At which strain along [100] under uniaxial stress does the density of CsK3Hg4Sb4 (P2/m) come to 5.47 g/cm³, within a tolerance of 0.01 g/cm³? Calculations with PET-OMat-S, carried out in UPET, are used to answer this. Runs were possible at 0, +1.5, +3 and +4.5 % only, and the discussion below is confined to these settings.

At 0 %, the initial calculation yields a value of 5.60 g/cm³. At +1.5 %, the calculation gives 5.56 g/cm³. This setting was selected because the preceding value was too high and because stretching a crystal usually lowers its density. A linear estimate based on the last two runs places the target near +4.9 %. The closest setting that can be used is +4.5 %, and there the result is 5.47 g/cm³. With this result, the target of 5.47 g/cm³ is met within the tolerance, and the search concludes after three runs.